## Finding the isotropic strain that gives ZnSnAs2 (chalcopyrite) a chosen energy above the undeformed crystal

Which isotropic strain brings the energy above the undeformed crystal of ZnSnAs2 (chalcopyrite) to 8.4 meV/atom, give or take 2.0 meV/atom? Runs with PBEsol in the unnamed code settle it. The available runs cover +0.75, +1.5, +2.25 and +3 % and nothing in between.

We start at +0.75 % and obtain 2.4 meV/atom.
The value so far is too low. Since the energy rises as the crystal is deformed further, the next setting to try is +1.5 %, which gives 9.2 meV/atom.
This lies close enough to the target to end the search.